Task: among 14 crystals that contain nitrogen, find one with an elastic constant C11 of 438.3 GPa, within 10.0 GPa. Each candidate is calculated separately with SevenNet-0 in SevenNet 0.13.0.

For each candidate, the volume per atom was obtained in earlier calculations. The values are collected here.

```
candidate	structure	volume per atom (Å³)
TiW2CN2	P-6m2	10.3
TiMoN	R3m	11.7
ScGaN2	R-3m	10.6
ZnIn6SiN8	P3m1	14.7
Ca2NF	P-3m1	16.1
MgIn2N2F2	F-43m	15.0
V3Ga3N8	P-6	13.5
Sr2NF	R-3m	19.4
MgSc4ZnN4F4	F-43m	13.5
InBN2	P-4m2	10.3
Ti2CrWN4	P-3m1	9.6
AlGaInN3	I4mm	11.3
NaAuC2N2	R-3	18.6
NbCr2CN2	P3m1	9.6
```

In earlier results for crystals that contain nitrogen, crystals with a larger volume per atom mostly show a lower elastic constant C11. That is the rule used here to select candidates. First, MgSc4ZnN4F4 is calculated, giving 135.2 GPa. Too low. A smaller volume per atom is needed, so Ti2CrWN4 (9.6 Å³) is next, giving 507.8 GPa. Since the result is too high, we pick a crystal with a larger volume per atom, namely AlGaInN3 (11.3 Å³), and get 399.6 GPa. Taking a straight line through the last two points, the target falls at a volume per atom of about 10.7 Å³. Nearest among the rest is ScGaN2 at 10.6 Å³, giving 354.5 GPa. The result for ScGaN2 moved away from the target, against the rule of thumb, so volume per atom is not all that counts. The search goes on. Since the result is too low, we pick a crystal with a smaller volume per atom, namely TiW2CN2 (10.3 Å³), and get 444.7 GPa. Here the search ends, since this is the crystal we wanted.